At which biaxial strain in the (010) plane does the in-plane stress of AlInSbP (Pmm2) reach −2.0 GPa? A deviation of 0.2 GPa is allowed. The runs use r2SCAN in GPAW. The settings at which a calculation may be performed are restricted to -1.5, -0.75, +0.75 and +1.5 %.

At +1.5 %, the first run yields 1.8 GPa. So far the result was too high. It is known that more stretching needs more tensile stress. That pointed to −0.75 % as the next setting. The run gave −0.9 GPa. A linear estimate from the last two runs points to about −1.67 %. The run at −1.5 % is the nearest possible. Its value is −1.9 GPa. The target is −2.0 GPa, and this is within the tolerance. We stop here.